## Strain along [1-100] under uniaxial stress and the density of MoN2 (P6_3/mmc): locating a target value

We want the density of MoN2 (P6_3/mmc) to be 7.271 g/cm³, within 0.005 g/cm³. The question is which strain along [1-100] under uniaxial stress gives this. Calculations with PBEsol in VASP answer it. A calculation is possible at 0, +0.8, +1.6 and +2.4 %, but at no other setting.

The first setting is 0 %. The value there is 7.369 g/cm³. The value so far is too high. We know that stretching a crystal usually lowers its density. So the next setting is +1.6 %, on the side this points to. It gives 7.302 g/cm³.

Fit a straight line to the last two points. The target falls at about +2.34 %. So the next run is at +2.4 %. It gives 7.269 g/cm³. This meets the target of 7.271 g/cm³ within the tolerance. The search took three runs.